### Lithium vacancies in crystals that contain antimony: screening by defect formation energy

The aim is to find which of 8 lithium vacancies in crystals that contain antimony has a defect formation energy of 1.70 eV, within 0.20 eV. The defect formation energy is calculated for one candidate at a time with PBEsol in VASP. The candidates and their outward shifts of the neighbours, taken from earlier calculations, are as follows.

```
candidate	crystal structure	defect	mean outward shift of neighbours (Å)
Li2NbSbO6	R-3	Li vacancy, cell of 39 atoms	0.10
CaLiSb	P4/nmm	Li vacancy, +1% biaxial strain in the (001) plane, cell of 23 atoms	-0.01
Li7SbO6	R3	Li vacancy (site 3 of 3), cell of 27 atoms	0.14
Li5SbO5	C2/m	Li vacancy (site 1 of 3), cell of 43 atoms	0.12
Li6BiSb	R-3m	Li vacancy (next to 1 Bi, 10 Li and 3 Sb), −0.5% biaxial strain in the (0001) plane, cell of 31 atoms	-0.17
Li2TaSbO6	R3	Li vacancy (site 1 of 2), cell of 39 atoms	0.09
Li6SbAsO8	P2	Li vacancy (site 4 of 6), cell of 31 atoms	0.06
Li3Sb	Cu3Au type	Li vacancy (site 1 of 2), cell of 31 atoms	-0.03
```

Previous results for lithium vacancies in crystals that contain antimony show outward shift of the neighbours and defect formation energy rising together in most cases, those with a larger outward shift of the neighbours having a higher defect formation energy. This was used to direct the search.

For the first candidate, the Li vacancy in Li7SbO6, the defect formation energy comes out as 3.94 eV. This result is too high, so a crystal with a smaller outward shift of the neighbours is taken next: the Li vacancy in CaLiSb, with -0.01 Å. It gives 1.57 eV. As the result lies within the tolerance, the search ended with this crystal.